**Exercise: finding a target mean nearest-neighbour distance among crystals of space group I4mm that contain sulfur**

Among 8 crystals of space group I4mm that contain sulfur, which one has a mean nearest-neighbour distance of 2.64 Å, to within 0.02 Å? Each candidate is calculated in turn with MACE-MPA-0, using MACE.

We already know the mean atomic mass of all the candidates. The values are listed below.

<table>
<tr><th>candidate</th><th>mean atomic mass (u)</th></tr>
<tr><td>Pb5Te2SeS2</td><td>143.43</td></tr>
<tr><td>Sn5Te2SeS2</td><td>99.18</td></tr>
<tr><td>Ge5Te2SeS2</td><td>76.14</td></tr>
<tr><td>Ca3Zr2Te3S4</td><td>67.81</td></tr>
<tr><td>TaSbS5</td><td>66.14</td></tr>
<tr><td>TaNbS5</td><td>62.02</td></tr>
<tr><td>ZrPtGe3S7</td><td>60.72</td></tr>
<tr><td>Ca2Pb2BiSbS</td><td>122.48</td></tr>
</table>

Among crystals of space group I4mm that contain sulfur, a higher mean atomic mass has mostly gone with a larger mean nearest-neighbour distance in earlier results. This helps us decide which candidate to try.

We start with TaNbS5. Its mean nearest-neighbour distance is calculated to be 2.34 Å. Too low. A higher mean atomic mass should help, so Sn5Te2SeS2 is next, with a mean atomic mass of 99.18 u. It gives 2.87 Å. A straight line through the last two results puts the target at a mean atomic mass of about 83.05 u. Of the remaining candidates, Ge5Te2SeS2 comes nearest (76.14 u), and it gives 2.65 Å. The target of 2.64 Å is met within the tolerance, so this is the crystal we wanted.